### Determination of the share of I replaced by Br at which KI (rock salt) attains a prescribed transverse speed of sound

For KI (rock salt), the share of I replaced by Br is sought at which the transverse speed of sound equals 1.510 km/s within a tolerance of 0.020 km/s. The calculations are done with PBEsol in VASP. Calculations can be carried out only at the following settings: 0, 25, 50, 75 and 100 %.

The first run, at 75 %, gives 1.601 km/s.

This exceeds the target. To learn which way to go, a second run is made at 50 %, which gives 1.517 km/s.

The result agrees with the target of 1.510 km/s within the tolerance, so the search is complete after two runs.